Screening crystals that contain carbon for a given Young's modulus

Which of 12 crystals that contain carbon has a Young's modulus of 298.22 GPa, within 10.00 GPa? The Young's modulus is calculated with AM05 in SIESTA, one candidate at a time. Earlier calculations give the volume per atom of each candidate. The table lists these values.

```
candidate  structure  volume per atom (Å³)
TaMoC2        P4/mmm                 10.54
HfC        rock salt                 12.20
NbC        rock salt                 11.01
SiCO4          F-43m                 13.61
TaC        rock salt                 10.90
VC         rock salt                  8.75
MoC        rock salt                 10.17
Zr2BC           R-3m                 13.48
ZrC        rock salt                 12.72
Ta3MoC4        Pm-3m                 10.73
TiC        rock salt                  9.90
TaNbC2        P4/mmm                 10.95
```

Among crystals that contain carbon, earlier results link a larger volume per atom to a lower Young's modulus in most cases. This guides the search. For TaC, the first candidate, the Young's modulus is 569.13 GPa. This lies above the target. We therefore try SiCO4, whose volume per atom is larger, at 13.61 Å³. Its result is 162.26 GPa. By a straight line through the last two results, the target needs a volume per atom of about 12.70 Å³. We pick ZrC, whose volume per atom of 12.72 Å³ is closest. It gives 417.45 GPa. The last two results suggest, on a straight line, a volume per atom of about 13.14 Å³. So Zr2BC comes next, with 13.48 Å³. It gives 295.12 GPa. This is the crystal that was sought.